Our question: among 14 crystals that contain silicon, which one has a quasiparticle mass enhancement of 2.17, to within 0.09? Each candidate is calculated separately with PBEsol+DMFT in w2dynamics 1.1.5 on the bands of Quantum ESPRESSO 7.5. Before these calculations, the crystal structures had been relaxed with a different method, PBEsol. The DMFT results are for the paramagnetic state at 600 K.

Before we start, it helps to look at the maximum lasting d-shell moment of each candidate, which is known from earlier calculations.

```
candidate,structure,max. lasting moment of a d shell (μB)
Fe6SiGeSn,P-6,1.8
VSiO2,R-3m,0.7
Mn4Si3Ge,R3,0.8
VSi2,Fddd,0.2
NbSi3O8,Cmmm,0.2
Fe6SiGeB,P-6,1.5
Li2CdCo6Si3,Cmmm,0.2
FeSi2,P4/mmm,0.2
TaPdSi,Pnma,0.0
Zn2CdCo6Si3,Cmmm,0.2
MnSi2,P4/mmm,0.2
Mn4SiGe3,R3,0.9
CdCo6Cu2Si3,Cmmm,0.2
Co2ReSi,Heusler,0.4
```

Earlier results for crystals that contain silicon show that those with a larger maximum lasting d-shell moment mostly have a larger quasiparticle mass enhancement. We can use this to guide our choice.

First up is TaPdSi, for which we obtain 1.01. To bring the value up toward the target, we try VSiO2, with a larger maximum lasting d-shell moment of 0.7 μB. The result is 1.84. If the maximum lasting d-shell moment and the result were linked by a straight line, the target would sit at about 1.0 μB. We choose Mn4SiGe3, whose maximum lasting d-shell moment of 0.9 μB is closest, and get 2.17. This is within the tolerance of the target, so this crystal is the one we were looking for.